# Finding a crystal with a target longitudinal speed of sound among crystals of four elements

We look for a crystal among 9 crystals of four elements with a longitudinal speed of sound of 4.550 km/s, to within 0.070 km/s. Each candidate is calculated separately, using PET-OMAD-S in UPET. We start from the mean nearest-neighbour distance of the candidates, taken from earlier calculations and collected in the table below.

| candidate | structure | mean nearest-neighbour distance (Å) |
|---|---|---|
| Na3Li4AgS4 | P-43m | 2.6163 |
| Y3ScPt4Sb4 | P-43m | 2.7772 |
| Ga2CuPSe2 | I-4m2 | 2.3617 |
| Sr3Ca3Zn2Au2 | Amm2 | 3.0804 |
| Sr3Zn6SbAs5 | P31m | 2.6419 |
| CuAg4AuSn6 | R-3 | 2.7329 |
| Al3Ga2AsP4 | R3m | 2.3699 |
| Mg2SiGeSe6 | R3 | 2.4660 |
| CdSnBiP | R3m | 2.6134 |

The search is guided by a trend seen in earlier results for crystals of four elements. Those with a larger mean nearest-neighbour distance mostly have a lower longitudinal speed of sound.

1. First up is Y3ScPt4Sb4, with a result of 4.237 km/s.
2. The result is below the target. We move to a crystal with a smaller mean nearest-neighbour distance, CuAg4AuSn6 at 2.7329 Å, and obtain 3.282 km/s.
3. Against the rule of thumb, CuAg4AuSn6 takes us further from the target. Clearly other factors matter besides the mean nearest-neighbour distance, so the search continues. Since the value is too low, we pick Mg2SiGeSe6, whose mean nearest-neighbour distance is smaller at 2.4660 Å. The calculation gives 4.554 km/s.

This crystal therefore meets the target of 4.550 km/s, and the search is complete after three runs.